Calculations with PBEsol, carried out in VASP 6.6.1, are used to find the pressure that brings the lattice parameter a of LiFeS2O8 (C2/m) to 7.91 Å, within 0.01 Å. Runs exist for 0, 2, 4 and 6 GPa only.

The search begins at 4 GPa, with a result of 7.72 Å. It is known that pressure usually shortens the lattice parameters. With the current value too low, the next run uses 0 GPa and yields 7.91 Å. Here the result is close enough to 7.91 Å to fall within the tolerance, which ends the search.